The target is a formation energy of −1.77 eV/atom, within 0.10 eV/atom, among 12 crystals that contain aluminium. Each candidate is calculated in turn with PBE, using Quantum ESPRESSO 7.5. Each candidate's volume per atom, taken from earlier calculations, is shown in the following table.

```
candidate    structure  volume per atom (Å³)
LiHf2AlO6         Pmm2                  12.9
VZn4AlO8          P2/m                  10.5
Sc2AlGaN4           Pm                  12.7
Al6Co3AgIr2      P-3m1                  13.2
Zr4AlGaC2        P-6m2                  17.3
LuAl2BiO6        Fm-3m                  10.4
AlPb              R-3m                  25.7
Al2BiAs          P-4m2                  28.0
Ti2Al3            R-3m                  17.0
GaAlP2           P-4m2                  20.8
TiAlNi6         P4/mmm                  11.5
AlGaIn2O4        P-31m                  12.7
```

For crystals that contain aluminium, earlier results show that the formation energy is mostly higher where the volume per atom is larger. This rule guides which candidate comes next.

The search opens with LuAl2BiO6, whose formation energy comes out as −2.52 eV/atom. Since the result falls short of the target, Al6Co3AgIr2 follows, its volume per atom being larger at 13.2 Å³. The result is −0.55 eV/atom. From a linear estimate the target lies near a volume per atom of 11.5 Å³. Among the candidates left, TiAlNi6 at 11.5 Å³ is closest. It returns −0.47 eV/atom. Against expectation, the result for TiAlNi6 moves away from the target, so volume per atom is not the only influence. Since the result exceeds the target, VZn4AlO8 follows, its volume per atom being smaller at 10.5 Å³. The result is −1.81 eV/atom. This is the crystal the search was looking for, found after four runs.